I looked for a crystal among 10 crystals that contain zirconium whose band gap is 0.820 eV, allowing 0.200 eV either way, using PBEsol in GPAW 26.7.0 on one candidate at a time.

Below is the mean nearest-neighbour distance of each candidate, taken from earlier calculations.

| candidate | structure | mean nearest-neighbour distance (Å) |
|---|---|---|
| Zr2SiGeO8 | Pm | 1.9050 |
| ZrSeSN2 | I-4m2 | 2.1017 |
| Zr2Ni | I4/mcm | 2.6734 |
| ZrHfPb2O6 | Pmm2 | 2.1309 |
| Zr2HfSnS8 | I-4 | 2.4832 |
| ZrBi | P6_3/mmc | 2.9320 |
| ZrHf2SiO8 | I-4m2 | 1.8418 |
| Zr3HfO8 | I-42m | 2.0663 |
| ZrTi2NbGe4 | P2/m | 2.6370 |
| Zr4Co4Sb3As | P-43m | 2.5682 |

Earlier results for crystals that contain zirconium show that those with a larger mean nearest-neighbour distance mostly have a smaller band gap. I use this to guide the choice.

The first run, on ZrHfPb2O6, gives 2.112 eV. That is too high, so I take a crystal with a larger mean nearest-neighbour distance: Zr2HfSnS8, with 2.4832 Å. It gives 0.837 eV. This crystal meets the target within the tolerance, and I stopped after two runs.